## Finding a crystal with a given density among crystals of space group P3m1

A crystal with a density of 5.93 g/cm³, within 0.10 g/cm³, was sought among 11 crystals of space group P3m1. The density was calculated for one candidate after another with PBE+D3(BJ) in VASP. Known values of the mean atomic mass for all candidates are listed below.

| candidate | mean atomic mass (u) |
|---|---|
| NbPt3Se4S4 | 94 |
| NbMo3Se2S6 | 61 |
| W3MoSe6S2 | 99 |
| ZrPtSe2S2 | 85 |
| Re4TeSe3S4 | 103 |
| HfVPtSe6 | 100 |
| TiWTeS3 | 76 |
| HfNbVS6 | 57 |
| AuSbS2 | 96 |
| Be3CS | 14 |
| ZrW2S6 | 72 |

Among crystals of space group P3m1, earlier results indicate that the density is mostly higher where the mean atomic mass is higher. This served as a guide in the search.

The first calculation was done for HfNbVS6 and gave a density of 5.07 g/cm³. Too low a result was obtained, and the next candidate, ZrW2S6, was picked for its higher mean atomic mass of 72 u. Its result is 6.51 g/cm³. A linear estimate from the last two results places the target at a mean atomic mass of about 66 u. The nearest remaining candidate is NbMo3Se2S6, at 61 u, which gave 5.58 g/cm³. The search has been stopped without a match. From the results so far and the rule that guided the search, the wanted crystal should have a mean atomic mass between 61 u and 72 u, but none of the untried candidates falls in that range. The closest result was that of NbMo3Se2S6, with 5.58 g/cm³.